The search covers 10 crystals that contain oxygen. Density is calculated successively with MACE-MPA-0 in MACE 0.3.16 until a value within 0.100 g/cm³ of 2.193 g/cm³ is found. The candidates and their known mean atomic mass:

| candidate | mean atomic mass (u) |
|---|---|
| In2Cu2O5 (P6_3/mmc) | 49 |
| SrCaHfIrO6 (I-4) | 59 |
| PbZrO3 (P4mm) | 69 |
| Mg8ZnCdO10 (P2/m) | 27 |
| Li2PbSb2O7 (I4/mmm) | 48 |
| TiNb3O8 (P-43m) | 38 |
| SrCaTiNbO6 (F-43m) | 36 |
| Sr2NbAlO6 (Fm-3m) | 39 |
| Na3LiO2 (Pn-3m) | 18 |
| NaCa2Nb3O10 (P4/mmm) | 34 |

In earlier results for crystals that contain oxygen, mean atomic mass and density mostly rise together: a higher mean atomic mass means a higher density. This informs which candidate is tried.

1. The search starts with Sr2NbAlO6, which gives 5.322 g/cm³.
2. This is too high, so a crystal with a lower mean atomic mass is next: Na3LiO2, with 18 u. It gives 2.242 g/cm³.

This is the crystal being searched for, and the search ends.